### Finding the pressure that gives Mg2SiSnN4 (I-4) a chosen band gap

Problem: find the pressure for which the calculated band gap of Mg2SiSnN4 (I-4) lies within 0.01 eV of 2.24 eV. Method: PBEsol, in VASP. Only the following settings are available for runs: 0, 2, 4 and 8 GPa.

The first run, at 0 GPa, gives 2.10 eV. An initial calculation at the limit of the range gave a value below the target. Only settings in one direction are therefore left, and 4 GPa follows with 2.24 eV. This result is close enough to the target of 2.24 eV, and we stop here after two runs.